Calculations with PET-MAD-S 1.6 in UPET, done for one candidate at a time, are used to find which of 10 crystals of the CdI2 type has a maximum zone-centre phonon frequency without LO shift of 178 cm⁻¹, within 5 cm⁻¹.

The following table lists the known mean atomic mass of every candidate.

| candidate | mean atomic mass (u) |
|---|---|
| PdTe2 | 121 |
| Al2In | 56 |
| Cu2Rh | 77 |
| Al2Sn | 58 |
| Al2Ga | 41 |
| RhTe2 | 119 |
| Cu2Ru | 76 |
| Al2Pb | 87 |
| Al2Ge | 42 |
| In2Cu | 98 |

Earlier results for crystals of the CdI2 type show that those with a higher mean atomic mass mostly have a lower maximum zone-centre phonon frequency without LO shift. This guides the choice of candidates.

Starting with In2Cu, the calculation gives 190 cm⁻¹. For RhTe2, chosen for its higher mean atomic mass of 119 u after a result that was too high, the calculation gives 178 cm⁻¹. The target of 178 cm⁻¹ is met within the tolerance by this crystal, and no further candidates are needed.